Problem: at which strain along [0001] under uniaxial stress does the minimum direct gap of AlGaCu2O4 (P-3m1) reach 2.436 eV, within 0.010 eV? We answer this with calculations using r2SCAN in GPAW. The crystal structures were relaxed beforehand with PBEsol. Only the settings -1, 0, +1 and +2 % are available for the calculations.

At 0 %, the calculation gives 2.615 eV. The value exceeds the target. We do not yet know the direction of change, so a second run is made at +1 %. The result is 2.527 eV.

The linear estimate is +2.0 %. Of the available settings, +2 % is nearest. It yields 2.438 eV. The value matches the target within the tolerance. The search is complete after three runs.